Which of 11 crystals that contain cadmium has a band gap of 1.16 eV, within 0.09 eV? The band gap is calculated for one candidate at a time with r2SCAN in GPAW.

The formation energy of each candidate is known from earlier calculations and is listed in the following table.

```
candidate               formation energy (eV/atom)
CaMg2CdTe4 (Cm)                            -1.0515
ScCdCuO3 (P3m1)                            -1.8983
ZnCdHgTe3 (P3m1)                           -0.4301
CsCdBr3 (P6_3/mmc)                         -1.6159
ZrCdN2 (P3m1)                              -0.9285
MgCdS2 (R-3m)                              -1.2015
Mg2Cd2Te2SeS (Pmm2)                        -0.9626
ZnCd5Se4S2 (R3)                            -0.7916
Zn2CdHg3Te6 (Cm)                           -0.3816
LiCdBi (half-Heusler)                      -0.3422
Mg2ZnCdHg2Te6 (Pmn2_1)                     -0.5991
```

Among crystals that contain cadmium, a higher formation energy has mostly gone together with a smaller band gap in earlier results, and the choice of candidates is guided by this. Starting with CsCdBr3, we obtain a band gap of 3.56 eV. This is too high, so a crystal with a higher formation energy comes next: ZnCdHgTe3, whose formation energy is -0.4301 eV/atom. It gives 0.60 eV. A linear estimate from the last two results places the target near a formation energy of -0.6544 eV/atom. The closest remaining candidate is Mg2ZnCdHg2Te6 (-0.5991 eV/atom), which yields 1.12 eV. The search thus ends with this crystal, which meets the target within the tolerance.